**Finding the strain along [100] under uniaxial stress that gives CePt (Cmcm) a desired density of states near the Fermi level**

To find out which strain along [100] under uniaxial stress gives CePt (Cmcm) a density of states near the Fermi level of 3.21 states/eV per atom, within 0.01 states/eV per atom, we carry out a series of PBEsol calculations in FLEUR. Calculations are available only at the following settings: 0, +1.2, +2.4 and +3.6 %.

The first run, at 0 %, gives 3.07 states/eV per atom. The opening run was placed at the edge of the range of settings. Its result fell short of the target, which leaves only the settings on one side to explore. Moving to +1.2 % gives 3.14 states/eV per atom. Following a straight line through the previous two results leads to about +2.4 %, so the next run is at +2.4 %. It gives 3.21 states/eV per atom. That is close enough to the target of 3.21 states/eV per atom, and the search stops.